# Setting the mean nearest-neighbour distance of Li2Mg3Au (P-3m1) by variation of biaxial strain in the (10-10) plane

Target: mean nearest-neighbour distance of Li2Mg3Au (P-3m1) equal to 2.7831 Å, within 0.0020 Å. The biaxial strain in the (10-10) plane needed is found from PBEsol calculations in GPAW. The available settings are limited to -1.5, -0.75, 0, +0.75 and +1.5 %.

A first run at 0 % gives 2.7761 Å. The value so far is too low. Since stretching a crystal usually moves its atoms apart, the next setting was taken on the side this indicates: +0.75 %, which gave 2.7882 Å. No available setting reaches 2.7831 Å within the tolerance. The target falls between the results at 0 % and +0.75 %, two neighbouring settings. Of these, +0.75 % is closer, with 2.7882 Å. A linear estimate between the two results places the target at about +0.43 %.